We want a crystal with a band gap of 0.33 eV, to within 0.04 eV, from a list of 13 crystals of space group R3m. The calculations, with revPBE in Quantum ESPRESSO 7.5, go one candidate at a time. The atomic positions and cell shapes come from an earlier relaxation with PBE+D3(BJ), a different method from the one used for the values themselves.

We already know the mean atomic mass of all candidates. The table lists it.

| candidate | mean atomic mass (u) |
|---|---|
| MoS2 | 53.4 |
| GaInSeS | 73.9 |
| YVBr2N2 | 54.6 |
| GaInSe2 | 85.6 |
| Hg2AsBr | 139.0 |
| BiSbTeSe2 | 123.3 |
| ScSbTeSe2 | 90.5 |
| Ti2BrN2Cl | 39.9 |
| InSbTeSe2 | 104.4 |
| GaInS2 | 62.2 |
| Hg2AsCl | 127.9 |
| Hg2AsI | 150.8 |
| LaYGeI2 | 110.8 |

The choice of candidates is guided by what earlier results show for crystals of space group R3m: a higher mean atomic mass usually comes with a smaller band gap. We start with MoS2. Its band gap is 0.79 eV. Too high, so we move to a higher mean atomic mass. The choice is ScSbTeSe2, whose mean atomic mass is 90.5 u, and its result is 0.31 eV. That result lies within the tolerance, which makes this crystal the one being sought. The search ends after two runs.